Using GPAW 26.7.0 with GLLB-SC, we search for the strain along [001] under uniaxial stress at which Y2ScIn3N6 (C2) has a minimum direct gap of 2.452 eV, to within 0.007 eV. Structural relaxation was done in a separate step with r2SCAN, ahead of these calculations. Runs can be done at 0, +0.8, +1.6 and +2.4 %, but not at any setting in between or beyond.

The first run, at +2.4 %, gives 2.346 eV.

Starting at one end of the range gave a value below what we want. From here the search can only go one way, so we try +0.8 %. The result is 2.452 eV. That falls close enough to 2.452 eV, and the search is done.